# Value of the biaxial strain in the (001) plane for a chosen in-plane stress in LaYAl2O6 (I-42m)

Which biaxial strain in the (001) plane gives LaYAl2O6 (I-42m) an in-plane stress of 4.728 GPa, within 0.900 GPa? Runs with PBE in VASP settle the question. Calculations are available only at the following settings: -3, -1.5, +1.5 and +3 %.

A first run is made at -1.5 %. It gives -5.096 GPa.

The value so far is too low. Since more stretching needs more tensile stress, the next run uses +1.5 %, which gives 4.344 GPa. With this value inside the tolerance, the search is complete after two runs.